Among 12 crystals of space group P4/mmm, we look for an effective electron mass of 0.10 mₑ, within 0.02 mₑ. Calculations with r2SCAN in VASP 6.6.1 handle one candidate at a time.

Earlier calculations already give the band gap of each candidate. The table below lists them.

```
candidate,band gap (eV)
Ba2Sn3PbO9,1.8
CsPbI2Br,1.7
KN3,4.1
CsScNb2O7,1.5
Sr2HfSnO6,3.5
MgCdS2,0.7
ScAl2BiO6,2.7
HfSnSO2,0.9
CsSnICl2,0.5
RbNaF2,5.5
Ba4Ti5PbO15,2.2
CsLaSi2O6,2.1
```

In earlier results for crystals of space group P4/mmm, those with a larger band gap mostly had a larger effective electron mass. This rule shapes which candidate comes next. We start with ScAl2BiO6. The calculation gives 1.30 mₑ. That is too high, so the next candidate should have a smaller band gap. The choice is CsSnICl2, whose band gap is 0.5 eV. It gives 0.09 mₑ. This crystal is the one the search was looking for.